Which biaxial strain in the (001) plane gives Al7Ni (C2/m) the desired density

The goal is a density of 3.408 g/cm³ for Al7Ni (C2/m), within 0.004 g/cm³. We vary the biaxial strain in the (001) plane and calculate with EAM in LAMMPS 22 Jul 2025. Calculations are available only at -2.25, -1.5, -0.75 and 0 %.

A first run at -1.5 % yields 3.435 g/cm³. The current result is too high. It is known that stretching a crystal usually lowers its density. The search therefore moves to 0 %, which gives 3.378 g/cm³. The last two runs suggest, by a straight line, about -0.79 %. The closest setting we can use is -0.75 %. It yields 3.407 g/cm³. The target is reached at -0.75 %, with 3.407 g/cm³. In total, we made three runs.